LDA calculations in GPAW 26.7.0, done one candidate at a time, are used to find which of 10 crystals of space group C222 has a band gap within 0.20 eV of 4.91 eV. The structures were not relaxed with the method used for these calculations. They come from an earlier relaxation with PBE.

For all candidates, the mean atomic mass is known in advance:

```
candidate     mean atomic mass (u)
Si2Ge3Pb                      80.2
Al4Ga2SbAs4P                  58.3
ZrGe3O8                       36.4
W2MoSi6                       70.2
Fe2SeS                        55.7
ZrSi2O6                       27.0
Cr2MoSi6                      40.9
AgPdSn8                      116.4
NbSi2O6                       27.2
Si2CO6                        18.2
```

Earlier results for crystals of space group C222 show that those with a higher mean atomic mass mostly have a smaller band gap, and we use this to guide the choice.

The first candidate is ZrGe3O8, and its band gap comes out as 2.15 eV. The result is too low. Going to a lower mean atomic mass leads us to Si2CO6 (mean atomic mass 18.2 u), with a result of 5.87 eV. We next take ZrSi2O6, whose mean atomic mass of 27.0 u is closest to the linear estimate of 22.9 u from the last two results. It gives 4.78 eV. That is within the tolerance, so the search ends with this crystal.